### Matching a set band gap among crystals that contain tin

Goal: find which of 11 crystals that contain tin has a band gap of 0.71 eV, within 0.05 eV. The band gap is calculated for one candidate at a time with LDA in CP2K 2026.2. Structures were relaxed beforehand with PBEsol.

Each candidate is listed with its mean atomic mass, which is already known.

```json
[
  {"candidate": "MgGe2SnN4 (Cm)", "mean atomic mass (u)": 43.0},
  {"candidate": "CoSn (P6/mmm)", "mean atomic mass (u)": 88.8},
  {"candidate": "Ag3Sn (Pmmn)", "mean atomic mass (u)": 110.6},
  {"candidate": "Fe2SiSn (P-6m2)", "mean atomic mass (u)": 64.6},
  {"candidate": "SnPb2Se3 (P-3m1)", "mean atomic mass (u)": 128.3},
  {"candidate": "Si4SnC5 (R3m)", "mean atomic mass (u)": 29.1},
  {"candidate": "SnO2 (rutile)", "mean atomic mass (u)": 50.2},
  {"candidate": "Ti2SnPbO6 (P4/mmm)", "mean atomic mass (u)": 51.8},
  {"candidate": "Ti2MnSnO6 (R3)", "mean atomic mass (u)": 36.5},
  {"candidate": "Al2SnPbO6 (Fm-3m)", "mean atomic mass (u)": 47.6},
  {"candidate": "Si2Ge3SnN8 (Pm)", "mean atomic mass (u)": 36.1}
]
```

Among crystals that contain tin, a higher mean atomic mass has mostly gone with a smaller band gap in earlier results, so that guides which candidate to try. Starting with Al2SnPbO6: 0.00 eV. To raise the result, the next crystal has a lower mean atomic mass: Si2Ge3SnN8, at 36.1 u. Its calculation gives 2.38 eV. Following a straight line through the last two results, a mean atomic mass of about 44.2 u should fit. MgGe2SnN4, with 43.0 u, is the nearest remaining and gives 0.73 eV. This is the crystal sought, and the search ends.